# A target volume per atom and where to find it among crystals that contain sodium

Among 15 crystals that contain sodium, one is sought whose volume per atom is 12.87 Å³ within 0.80 Å³. Calculations with r2SCAN in VASP are run on one candidate after another.

The table below gives the mean atomic mass of each candidate, which is known beforehand.

| candidate | structure | mean atomic mass (u) |
|---|---|---|
| NaLaZr2O6 | P4/mmm | 44.03 |
| NaBiF4 | R-3m | 51.33 |
| Na4PC4N3 | Fmm2 | 17.75 |
| NaLaTi2O6 | I-42m | 35.36 |
| NaIrS2 | P-3m1 | 69.83 |
| NaSrAs | half-Heusler | 61.84 |
| NaLi3I4 | Pm-3m | 68.93 |
| NaAlTeS | Pmm2 | 52.41 |
| Na6SbAsO8 | P23 | 28.91 |
| CsRb6Na5O12 | Pmm2 | 39.69 |
| Na2BrCl | P4/mmm | 40.33 |
| NaBiTe2 | Fdd2 | 121.79 |
| KNaAlGaTe4 | I222 | 83.65 |
| NaSb2 | C2/m | 88.84 |
| NaLiH2S2 | Pm | 16.01 |

Earlier results for crystals that contain sodium show that those with a higher mean atomic mass mostly have a larger volume per atom. We use this to choose the next candidate.

First up is NaLaTi2O6, with a volume per atom of 11.53 Å³. That is too low, so next is a crystal with a higher mean atomic mass. This is Na2BrCl, at 40.33 u, and it gives 24.04 Å³. That is too high, so next is a crystal with a lower mean atomic mass. This is CsRb6Na5O12, at 39.69 u, and it gives 18.83 Å³. The window for the mean atomic mass is 35.36 u to 39.69 u, based on the results so far and the rule guiding the search. Checked against the untried candidates, it comes up empty. The nearest value we found was 11.53 Å³, for NaLaTi2O6. The search ends without a match.